The task is to find which of 11 films that contain titanium has a density of states near the Fermi level of 0.832 states/eV per atom, to within 0.040 states/eV per atom. The density of states near the Fermi level is calculated for one candidate at a time with PBE in the unnamed code.

Previous calculations provide the mean nearest-neighbour distance for each candidate, as follows.

| candidate | crystal structure | film | mean nearest-neighbour distance (Å) |
|---|---|---|---|
| TiCo6Ge6(10-11) | P6/mmm | 11.4 Å | 2.40 |
| HfTiMo2C4(010) | C2/m | 6.2 Å | 2.06 |
| HfTiSi2Ge2(110) | F222 | 4.4 Å | 2.49 |
| HfTi3(110) | P4/mmm | 4.2 Å | 2.72 |
| TiAgGe(10-10) | P-62m | 11.7 Å | 2.61 |
| Ti4O5(100) | I4/m | 6.6 Å | 1.98 |
| Ti3Ta3Cu2Ru4(10-10) | P-3m1 | 11.4 Å | 2.59 |
| TiAl(110) | P4/mmm | 8.0 Å | 2.78 |
| HfTi3CN3(11-20) | R3m | 7.7 Å | 2.05 |
| TiWCN(11-20) | P3m1 | 8.7 Å | 2.09 |
| TiTa3(110) | Fm-3m | 9.3 Å | 2.75 |

The selection draws on earlier results for films that contain titanium, in which a larger mean nearest-neighbour distance has mostly been accompanied by a higher density of states near the Fermi level.

1. We began with HfTi3(110), which gives 1.432 states/eV per atom.
2. The value exceeds the target. We therefore moved to TiCo6Ge6(10-11), whose mean nearest-neighbour distance is smaller at 2.40 Å, and obtained 0.740 states/eV per atom.
3. The last two results, joined by a straight line, point to a mean nearest-neighbour distance of about 2.44 Å. HfTiSi2Ge2(110), with 2.49 Å, is the closest remaining candidate and gives 0.581 states/eV per atom.
4. The result for HfTiSi2Ge2(110) moved away from the target, contrary to the rule of thumb, so the mean nearest-neighbour distance is not the only factor at work. Next comes TiAgGe(10-10), chosen for its larger mean nearest-neighbour distance of 2.61 Å because the last result was too low, and it yields 0.807 states/eV per atom.

The result lies within tolerance of the target of 0.832 states/eV per atom, so the search closes with this crystal.